The aim was to find the shear strain between [110] and [001] for which the mean nearest-neighbour distance of Ta (bcc) equals 2.813 Å within 0.002 Å. All runs used PET-OMAD-S in UPET 0.3.1. Calculations are available only at the following settings: 0, +1.12, +2.25 and +3.38 %.

At 0 %, the calculation gives 2.842 Å. The first run used the extreme setting and returned a value that was too high. This left settings on a single side of it, of which +2.25 % was tried next. The result was 2.812 Å. This lies within the tolerance of the target value, and the search therefore stops here. The exact target of 2.813 Å corresponds, by interpolation between the runs, to about +2.17 %.